### Solution: the strain along [0001] under uniaxial stress needed for a given isotopically pure lattice thermal conductivity at 300 K of YScAlN3 (P3m1)

We look for the strain along [0001] under uniaxial stress that brings the isotopically pure lattice thermal conductivity at 300 K of YScAlN3 (P3m1) to 6.0 W/(m K), allowing a deviation of 0.1 W/(m K). Each run uses PET-OMat-S in UPET 0.3.1. We are restricted to runs at -2, -1, 0, +1 and +2 %.

The first run, at 0 %, gives 6.5 W/(m K). This is too high, and a single run does not show which way to go, so a second run is made at −1 %. It gives 7.0 W/(m K). From a straight line through the two latest points, the target should be near +1.0 %. At +1 %, the nearest possible setting, we get 6.0 W/(m K). This is within the tolerance of the target, so the search ends here.